To find a crystal with a substitution energy of 8.5 eV within 0.3 eV among 11 lead-doped crystals, candidates are calculated one after another with MACE-MPA-0 in MACE 0.3.16. The following table collects the distance to the site's neighbours of each candidate from earlier calculations.

| candidate | crystal structure | defect | mean distance to neighbours (Å) |
|---|---|---|---|
| GeTe | R3m | Pb-doped, cell of 54 atoms | 3.2057 |
| AlGaO3 | R32 | Pb-doped, cell of 40 atoms | 2.1943 |
| GaSb | zinc blende | Pb-doped, cell of 32 atoms | 2.9236 |
| Th3In5 | Cmcm | Pb-doped, cell of 32 atoms | 3.3133 |
| YSc2InN4 | I-4m2 | Pb-doped, cell of 32 atoms | 2.4393 |
| AlMoB | Cmcm | Pb-doped, cell of 30 atoms | 2.6294 |
| AlN | rock salt | Pb-doped, cell of 54 atoms | 2.1753 |
| GaInSeS | – | Pb-doped, sheet, cell of 36 atoms | 2.6706 |
| AlIn2Sb3 | I-4m2 | Pb-doped, cell of 30 atoms | 2.9986 |
| CaAl2 | cubic Laves | Pb-doped, cell of 24 atoms | 2.9770 |
| AlGa2N3 | Cmc2_1 | Pb-doped, cell of 24 atoms | 2.1808 |

The choice is guided by earlier results for lead-doped crystals: in these, a larger distance to the site's neighbours mostly comes with a lower substitution energy. The search opens with Pb-doped GaSb, at 0.8 eV. The next candidate, Pb-doped AlN, has a smaller distance to the site's neighbours of 2.1753 Å, chosen because the last result was too low. Its result is 8.6 eV. This is the crystal that matches 8.5 eV, found after two runs.